# Matching a desired maximum zone-centre phonon frequency without LO shift within crystals that contain lead

Among 12 crystals that contain lead, we seek one with a maximum zone-centre phonon frequency without LO shift of 180 cm⁻¹ to within 20 cm⁻¹, calculating the maximum zone-centre phonon frequency without LO shift with PBEsol in VASP 6.6.1 for one candidate at a time.

For each candidate, the mean nearest-neighbour distance is already available from earlier calculations and is reported below.

```
candidate   structure  mean nearest-neighbour distance (Å)
Au3Pb            Pmmn                               2.8501
Pb2SeS           Pmmn                               2.9659
LiSnPb2       Heusler                               3.2406
La2SnPbO6         R-3                               2.1799
Sn2PbTe3        P-3m1                               3.1591
CaPbF4           R-3m                               2.3867
VPbNO2         P4/mmm                               2.0755
Au3Pb      Cu3Au type                               3.0252
CaPb2Sb2        P-3m1                               3.1862
TiPbTeO2         P4mm                               2.2149
MnPb        CsCl type                               2.9940
TaGe2Pb          Pmm2                               2.6393
```

Previous results for crystals that contain lead reveal an inverse correlation: those with a larger mean nearest-neighbour distance mostly exhibit a lower maximum zone-centre phonon frequency without LO shift. This informs the order of evaluation. The first candidate, VPbNO2, gives a maximum zone-centre phonon frequency without LO shift of 534 cm⁻¹. As this exceeds the target, a crystal with a larger mean nearest-neighbour distance is chosen next: Pb2SeS, with 2.9659 Å, which gives 188 cm⁻¹. Agreement with 180 cm⁻¹ is achieved within the tolerance, identifying this crystal as the one sought.